At which share of Mo replaced by W does the lattice parameter b of Mo2Se3S (single layer) reach 5.74 Å, within 0.01 Å? We answer this with GFN1-xTB calculations in tblite. Runs can be performed at 0, 25, 50, 75 and 100 %, but not at any intermediate setting.

The first calculation, at 75 %, yields 5.68 Å. This is too low, and one run does not show which way to go, so we try 100 %, which gives 5.66 Å. The result went the wrong way, so the next run is at 25 %. It gives 5.74 Å. The result falls within the tolerance, and no further runs are needed.